Find one of 10 crystals of space group R32 whose maximum zone-centre phonon frequency without LO shift is 709.78 cm⁻¹, within 20.00 cm⁻¹. You compute the candidates one after another using r2SCAN in the unnamed code. You start from the known mean atomic masses of the candidates, listed below.

```
candidate   mean atomic mass (u)
PtRu5                      116.7
IrRu5                      116.3
LuAlO3                      50.0
YInO3                       50.3
CrBiO3                      61.8
AlInO3                      38.0
RbBe2BO3F2                  22.3
Ni3S2                       48.0
Ta2NbN3                     82.8
ZnSnO3                      46.4
```

The choice follows a trend from earlier results for crystals of space group R32. Where the mean atomic mass is higher, the maximum zone-centre phonon frequency without LO shift is mostly lower.

You start with PtRu5, which gives 242.34 cm⁻¹. That is too low, so the next candidate has a lower mean atomic mass: CrBiO3, with 61.8 u. It gives 618.48 cm⁻¹. Joining the last two results by a straight line, you expect the target at a mean atomic mass of about 48.5 u. You pick Ni3S2, at 48.0 u, and get 357.11 cm⁻¹. The rule of thumb fails for Ni3S2, whose result lies further from the target. Other factors besides the mean atomic mass matter, and the search continues. To raise the value, you take RbBe2BO3F2, with a lower mean atomic mass (22.3 u), and obtain 1305.58 cm⁻¹. From a linear estimate, the target sits at a mean atomic mass of about 38.4 u. AlInO3, with 38.0 u, is the nearest candidate left and gives 693.01 cm⁻¹. That matches the target of 709.78 cm⁻¹, and the search ends after five runs.